Goal: a maximum zone-centre phonon frequency without LO shift of 841.08 cm⁻¹, within 20.00 cm⁻¹, among 12 crystals that contain hafnium. The maximum zone-centre phonon frequency without LO shift comes from PBE calculations in VASP, one candidate at a time. The following table shows the mean nearest-neighbour distance of the candidates, as obtained in earlier calculations.

| candidate | mean nearest-neighbour distance (Å) |
|---|---|
| HfTeH2O6 (R-3) | 1.571 |
| HfTiPb2O6 (Fm-3m) | 2.163 |
| Hf3GeO8 (P-43m) | 1.970 |
| HfTiPb2O6 (I4/m) | 2.137 |
| Zr2HfAl (Heusler) | 3.004 |
| HfS2 (Pa-3) | 2.572 |
| HfO2 (I4_1/amd) | 2.066 |
| HfCo3C2 (P6/mmm) | 2.144 |
| SrHfO3 (I4/mcm) | 2.194 |
| HfSiSe4 (Cmmm) | 2.529 |
| HfIr3 (Cu3Au type) | 2.803 |
| Zr2HfTiSe8 (P-42m) | 2.597 |

For crystals that contain hafnium, those whose mean nearest-neighbour distance is larger have mostly had a maximum zone-centre phonon frequency without LO shift that is lower, according to earlier results. That guides which candidate comes next.

First candidate: HfO2, with a maximum zone-centre phonon frequency without LO shift of 638.69 cm⁻¹.

Since the value is too low, a smaller mean nearest-neighbour distance is needed. Hf3GeO8 has 1.970 Å and gives 715.05 cm⁻¹.

That is too low, so the next candidate should have a smaller mean nearest-neighbour distance: HfTeH2O6, with 1.571 Å. It gives 1310.91 cm⁻¹.

Summary after three runs: the search found no crystal. With 841.08 cm⁻¹ as the target, the search rule and the results in hand place the wanted mean nearest-neighbour distance between 1.571 Å and 1.970 Å, and no remaining candidate has a value there. The closest result was 715.05 cm⁻¹, for Hf3GeO8.